### Search among crystals of space group P-4m2 for a prescribed density

Target: a density of 5.3 g/cm³ within 0.1 g/cm³, among 12 crystals of space group P-4m2. Each candidate was calculated individually with r2SCAN+D4 using the unnamed code. Each candidate is listed below with its mean atomic mass, which was available before the search.

| candidate | mean atomic mass (u) |
|---|---|
| Bi2SCl2O | 89.49 |
| In2SbAs | 106.58 |
| GaAlAs2 | 61.64 |
| GaInN2 | 53.14 |
| Bi2SI2O | 119.97 |
| GaInAs2 | 83.60 |
| AlGa2AsN4 | 37.17 |
| In2O3 | 55.53 |
| CdHg3Te4 | 153.07 |
| ZnCdSe2 | 83.93 |
| InAlN2 | 42.45 |
| CuAgBr2 | 82.81 |

For crystals of space group P-4m2, earlier results indicate that the density tends to be higher when the mean atomic mass is higher. This was used to select the next candidate. Starting with GaInAs2, the density comes out as 5.5 g/cm³. This is above the target, so a crystal with a lower mean atomic mass was chosen next: CuAgBr2, whose mean atomic mass is 82.81 u. It gives 5.3 g/cm³. With this result within the tolerance, the search is complete. It required two runs.